Picking from crystals of four elements by band gap

The aim is a crystal with a band gap of 3.287 eV, within 0.200 eV, chosen from 8 crystals of four elements. Candidates are calculated one by one with r2SCAN in Quantum ESPRESSO 7.5. The geometries used here come from an earlier relaxation with PBEsol, which is a different method.

For every candidate the mean atomic mass is known in advance, as the following table shows.

```
candidate	structure	mean atomic mass (u)
NaCu3Ag2Cl6	P31m	53.5
CsRbMg2F6	P4/mmm	38.1
NaLiTa2O6	R3	48.8
YFeCoB2	I-4m2	45.1
Sr2HfTiO6	P4/mmm	49.8
Rb4TiPtF12	P-3m1	45.2
LaYAl2O6	R32	37.8
ScAlCdPt	F-43m	94.9
```

Earlier results tell me that, for crystals of four elements, the band gap mostly goes down when the mean atomic mass goes up. This guides which candidate I try next.

I start with CsRbMg2F6, whose band gap comes out at 8.165 eV.

The result is too high. The next candidate should have a higher mean atomic mass, so I take NaCu3Ag2Cl6, with 53.5 u, and obtain 1.019 eV.

A straight line through the last two results puts the target at a mean atomic mass of about 48.6 u. Of the crystals left, NaLiTa2O6 comes nearest, at 48.8 u, and it gives 3.469 eV.

The result lies within the tolerance of the target, which makes this the crystal I wanted.